## Ti3IrSi4 (Pm): setting the strain normal to the plane by adjusting the biaxial strain in the (001) plane

The aim was a strain normal to the plane of -0.5 % for Ti3IrSi4 (Pm), within 0.1 %, by adjusting the biaxial strain in the (001) plane. All runs were r2SCAN calculations in VASP. The calculations can only be run at -1, -0.5, +0.5 and +1 %.

To begin with I did a run at +1 % and got -1.1 %. Because a crystal that is stretched in a plane usually gets thinner across it, a value that is too low tells you which side of the range to search. I therefore went to -0.5 % and got 0.6 %. Fitting a straight line to the last two runs points to about +0.47 %. The run at +0.5 %, as close to that as the settings allow, gave -0.6 %. This meets the target of -0.5 %. The answer is therefore +0.5 %, with -0.6 %, found in three runs.